## Matching a wanted c-axis lattice thermal conductivity at 300 K among crystals of three elements

Which of 12 crystals of three elements has a c-axis lattice thermal conductivity at 300 K of 6 W/(m K), within 1 W/(m K)? We calculate the c-axis lattice thermal conductivity at 300 K for one candidate at a time, with PET-MAD-S 1.6 in UPET. Known transverse speed of sound of the candidates, from earlier calculations:

| candidate | structure | transverse speed of sound (km/s) |
|---|---|---|
| BeHgS2 | P3m1 | 2.251 |
| Mg3SeS2 | I-4m2 | 2.800 |
| NaMgAs | P4/nmm | 2.872 |
| GaIn2P3 | P3m1 | 2.796 |
| ScBSe3 | R-3c | 2.737 |
| MgHgSe2 | P-4m2 | 1.656 |
| GaInN2 | P3m1 | 3.354 |
| Al5Sb3P2 | R3m | 2.983 |
| GaAgSe2 | I-42d | 1.754 |
| ZnSiN2 | R-3m | 4.426 |
| HfGe5N8 | R-3m | 4.524 |
| CaCd2P2 | P-3m1 | 2.680 |

Among crystals of three elements, a higher transverse speed of sound has mostly gone with a higher c-axis lattice thermal conductivity at 300 K in earlier results, and the choice follows this.

Run 1, GaIn2P3: 34 W/(m K). The result is above the target, so the next candidate has a lower transverse speed of sound. MgHgSe2, at 1.656 km/s, gives 1 W/(m K). The last two results, joined by a straight line, point to a transverse speed of sound near 1.829 km/s. Among those left, GaAgSe2 at 1.754 km/s is closest, and it gives 1 W/(m K). The result is below the target, so the next candidate has a higher transverse speed of sound. BeHgS2, at 2.251 km/s, gives 3 W/(m K). Below target. The next candidate, CaCd2P2, has a higher transverse speed of sound of 2.680 km/s and gives 3 W/(m K). This is too low, so next is a crystal with a higher transverse speed of sound: ScBSe3, with 2.737 km/s. It gives 5 W/(m K). The target of 6 W/(m K) is met, and the search ends with this crystal.